# Selecting from crystals that contain indium a crystal with a required Young's modulus

Which of 10 crystals that contain indium has a Young's modulus of 41 GPa, within 2 GPa? To find out, the Young's modulus was calculated for one candidate after another with SevenNet-l3i5 in SevenNet. For each of the candidates, the formation energy is known from previous calculations. These values are given below.

```
candidate             formation energy (eV/atom)
GaInCu2O5 (P6_3/mmc)                     -1.1114
InCoAu2 (P3m1)                            0.2633
In5As2P3 (R3m)                           -0.2277
AlInO3 (R3c)                             -2.2329
In5As4N (Cm)                             -0.0958
AlGaIn2S5O (Cm)                          -0.8053
GaInSbP (R3m)                            -0.1114
AlGa3In2As6 (P3m1)                       -0.3145
Na2AlIn (F-43m)                          -0.0310
In4Sb3P (P-4m2)                          -0.1297
```

The choice of candidates was guided by earlier results for crystals that contain indium, in which a higher formation energy is mostly accompanied by a lower Young's modulus. The first candidate is In5As2P3, and its Young's modulus comes out as 71 GPa. Since the result is too high, I moved to InCoAu2, whose formation energy is higher at 0.2633 eV/atom, and this gives 34 GPa. The last two results give a linear estimate of about 0.1704 eV/atom for the formation energy. Among those left, Na2AlIn comes nearest at -0.0310 eV/atom, and its result is 23 GPa. Na2AlIn gives a result further from the target, which goes against the rule of thumb and shows that the formation energy is not all that counts. The search continues below. Since the result is too low, I moved to In4Sb3P, whose formation energy is lower at -0.1297 eV/atom, and this gives 42 GPa. The result is within the tolerance of the target, which means this is the crystal being looked for. The search took four runs.